The aim of this search is to find the strain along [010] under uniaxial stress at which the transverse strain of MgZn2O3 (Imm2) reaches 0.422 %, within 0.070 %. Each setting is checked by a calculation with PET-MAD-S 1.6 in UPET. The available settings are -2, -1, +1 and +2 %, and runs at any other setting are not possible.

A first calculation at +1 % yields -0.347 %. The value obtained so far is too low. Because a crystal that is stretched in one direction usually shrinks across it, the search moves to -2 %, which gives 0.725 %. A straight line through the last two runs reaches the target at about -1.2 %. The nearest available setting is -1 %, which gives 0.379 %. This result lies within the tolerance around the target of 0.422 %, so the search stops here after three runs.